# Determining the strain along [001] under uniaxial stress needed for a given density of LiInO2 (I4_1/amd)

This section shows how the strain along [001] under uniaxial stress needed for a density of 6.130 g/cm³ in LiInO2 (I4_1/amd) can be found by calculation. We accept a deviation of 0.007 g/cm³ and use LDA in VASP 6.6.1. The calculations can be carried out only at the following settings: -2, -1, 0, +1 and +2 %.

The first run, at 0 %, gives 6.062 g/cm³. The current value is too low. From physics we expect the following: stretching a crystal usually lowers its density. Following this, we continue with −1 % and obtain 6.098 g/cm³.

If we draw a straight line through the last two runs, it meets the target at roughly −1.9 %. We therefore take the nearest available setting, −2 %, and obtain 6.134 g/cm³. The result meets the target of 6.130 g/cm³ within the tolerance, and no further runs are needed.